The question is at which biaxial strain in the plane normal to [001] the shortest interatomic distance of InAs (zinc blende) reaches 2.640 Å, within 0.002 Å. I answered it with PBE calculations in the unnamed plane-wave code. Runs are possible only at -4.91, -0.84, 0 and +0.56 %.

Run one, at 0 %: 2.679 Å. The value so far is too high. Since stretching a crystal usually moves its atoms apart, the next run was −0.84 %, which gave 2.672 Å. A linear estimate through the last two runs gives about −4.68 %. −4.91 % is the nearest setting there, with 2.639 Å. That is close enough to 2.640 Å, so no further runs are needed.

For reference, the full list of runs, oldest first:

| strain (%) | shortest distance (Å) |
|---|---|
| 0 | 2.679 |
| −0.84 | 2.672 |
| −4.91 | 2.639 |